Search over biaxial strain in the (001) plane for a target density of Si5Sn (P2_1/m)

I wanted to find the biaxial strain in the (001) plane at which the density of Si5Sn (P2_1/m) reaches 3.234 g/cm³, within 0.009 g/cm³, using LDA calculations in VASP. In this setup, runs are possible only at -2, -1, 0, +1 and +2 %.

Starting point: -1 %, result 3.324 g/cm³. So far the result is too high. It is known that stretching a crystal usually lowers its density. On that basis I continued with +1 %, which gave 3.233 g/cm³. The result lies within the tolerance of the target, so no further runs are needed. The exact target of 3.234 g/cm³ corresponds to roughly +0.98 %, interpolated between the runs.